The question is at which pressure the maximum zone-centre phonon frequency without LO shift of Li2O (antifluorite) reaches 590.2 cm⁻¹, within 3.0 cm⁻¹. Calculations with PBEsol in VASP 6.6.1 are used to answer it. No settings other than 0, 3, 6 and 9 GPa can be run.

At 3 GPa, the first calculation gives 556.9 cm⁻¹. Since the value is too low and one run gives no trend, a further run follows at 0 GPa. It gives 538.6 cm⁻¹. A linear estimate from the last two results points to about 8.5 GPa. The closest setting that can be used is 9 GPa. It yields 592.1 cm⁻¹. This lies within the tolerance of the target, and the search ends.